Target: a volume per atom of 20.3 Å³ within 0.2 Å³, among 10 crystals that contain molybdenum. Each candidate is calculated in turn with rev-vdW-DF2 in VASP.

The candidates with their known mean atomic mass:

| candidate | mean atomic mass (u) |
|---|---|
| TiMoTe2S2 (P-6m2) | 77.2 |
| WMoSe4 (C2/m) | 99.3 |
| Mo2Te3Se (Imm2) | 108.9 |
| MoPF (P-6m2) | 48.6 |
| W2Mo2TeSe3S4 (Pm) | 87.7 |
| ReMoTeSeS2 (P3m1) | 92.1 |
| Mo4Se3S5 (P3m1) | 65.1 |
| ReMo3Se8 (Pmm2) | 92.2 |
| WMo2Te6 (P3m1) | 126.8 |
| TaW2MoSe8 (Pmm2) | 106.4 |

Among crystals that contain molybdenum, those with a higher mean atomic mass have mostly had a larger volume per atom in earlier results, which guides the search. For WMoSe4, the first candidate, volume per atom is 20.6 Å³. The result is too high, which points to a lower mean atomic mass. The next candidate is therefore ReMo3Se8, with a mean atomic mass of 92.2 u, and it gives 20.4 Å³. This crystal is the one looked for, and the search ends here.